Target: a lattice parameter a of 4.3347 Å (tolerance 0.0020 Å) for MgO (rock salt), to be reached by adjusting the share of Mg replaced by Zn. Method RPBE, code SIESTA 5.4.2. Runs are possible at 0, 25, 50, 75 and 100 % only.

A first calculation at 0 % yields 4.3202 Å.

Too low at the extreme setting, so the next run moves inward. At 25 % the result is 4.3349 Å.

This matches the target within tolerance. Two runs in total.

Exactly 4.3347 Å corresponds to roughly 24.7 %, interpolated between the runs.